Search among 13 crystals of space group P3m1 for a minimum direct gap of 2.0 eV, tolerance 0.1 eV. Each candidate run separately with HSE06 in the unnamed code. Geometry came from an earlier relaxation with PBE, not with the method used here.

Mean atomic mass is already known for every candidate. Listed below.

```json
[
  {"candidate": "YScInN3", "mean atomic mass (u)": 48.45},
  {"candidate": "Al3Ga2BN6", "mean atomic mass (u)": 26.27},
  {"candidate": "ZnHg2Pb3Te6", "mean atomic mass (u)": 154.48},
  {"candidate": "AlGaIn2As4", "mean atomic mass (u)": 78.25},
  {"candidate": "Si5Sn", "mean atomic mass (u)": 43.19},
  {"candidate": "CaTiSeO2", "mean atomic mass (u)": 39.78},
  {"candidate": "Si5Ge", "mean atomic mass (u)": 35.51},
  {"candidate": "Zn4Hg4SeS7", "mean atomic mass (u)": 85.45},
  {"candidate": "ZnSn2Te2Se", "mean atomic mass (u)": 106.16},
  {"candidate": "ZnGeO2", "mean atomic mass (u)": 42.50},
  {"candidate": "Mg4SiSn3N8", "mean atomic mass (u)": 37.09},
  {"candidate": "AlGaIn2P4", "mean atomic mass (u)": 56.28},
  {"candidate": "MgHgTeSe", "mean atomic mass (u)": 107.87}
]
```

We pick using a trend seen before in crystals of space group P3m1. Those with a higher mean atomic mass mostly have a smaller minimum direct gap. The trend is not assumed beyond crystals of space group P3m1.

Al3Ga2BN6 first. Result: 4.0 eV. The value is too high. With a higher mean atomic mass of 106.16 u, ZnSn2Te2Se is next and gives 1.1 eV. From the last two results, a straight line points to a mean atomic mass of about 81.37 u. Ran AlGaIn2As4 (78.25 u): 0.5 eV. Result for AlGaIn2As4 went the wrong way. Mean atomic mass alone does not decide it. Continuing. Under target, so lower mean atomic mass next. Candidate Si5Ge, mean atomic mass 35.51 u. Result: 2.0 eV. So this crystal meets the target of 2.0 eV. Search finished after four runs.